On the strain along [001] under uniaxial stress needed for a given density in TiVSi4 (Amm2)

Calculations with PBE in GPAW 26.7.0 are used to find at which strain along [001] under uniaxial stress the density of TiVSi4 (Amm2) comes to 4.23 g/cm³, within 0.01 g/cm³. Runs could be performed at -3, -1.5, 0, +1.5 and +3 % and at no other settings.

Starting at −3 %, the value obtained is 4.31 g/cm³. Here the value was too high, and stretching a crystal usually lowers its density. The next setting chosen on that basis was −1.5 %, giving 4.27 g/cm³. The last two runs, joined by a straight line, point to about 0.0 %. The closest available setting, 0 %, gives 4.24 g/cm³. That result is within the tolerance, and no further runs were needed.